### Tuning the density of states near the Fermi level of PdSb (NiAs type) by biaxial strain in the (0001) plane

My aim in this section is to find the biaxial strain in the (0001) plane at which PdSb (NiAs type) attains a density of states near the Fermi level of 0.507 states/eV per atom, to within 0.004 states/eV per atom. The calculations were done with PBE+rVV10L, using VASP. Calculations are available only at the following settings: 0, +1, +2 and +3 %.

I started the search at 0 %, where the value comes out as 0.450 states/eV per atom. I began at one end of the range of settings, and the result there was too low. All remaining candidates lie on the opposite side, so the second run uses +2 %. It gives 0.507 states/eV per atom. This lies within the tolerance of the target, so I end the search here, after two runs.